The density of Sc3In2N5 (Immm) depends on the share of Sc replaced by Y. Target: 6.5 g/cm³, tolerance 0.1 g/cm³. Each run is a PBE calculation in Quantum ESPRESSO. We can run at 0, 33.3, 66.7 and 100 % and at no other setting.

First run, at 0 %: 6.0 g/cm³.

Run one was made at an extreme setting and came out too low. That leaves settings on one side only. 33.3 % is next, with a result of 6.2 g/cm³.

The change helped but fell short. A run further out, at 66.7 %, gives 6.5 g/cm³.

This is within the tolerance. The search ends after three runs.